The question for this part of the work was at what strain along [001] under uniaxial stress the uniaxial stress of GaInP2 (P-4m2) comes to -0.73 GPa, within 0.07 GPa. We answered it with rVV10 calculations in VASP. Only the settings -1, -0.5, +0.5 and +1 % were available for runs, and no values between them have been computed.

At +1 %, the first calculation returned 0.71 GPa.

Since more stretching needs more tensile stress, and the value found so far was too high, the search shifted to -0.5 %, where the result was -0.34 GPa.

From a linear estimate based on the last two runs we expected the target at about -1.06 %, so we ran at -1 %, the closest setting available, and obtained -0.68 GPa.

Since this is within the tolerance, the search was complete.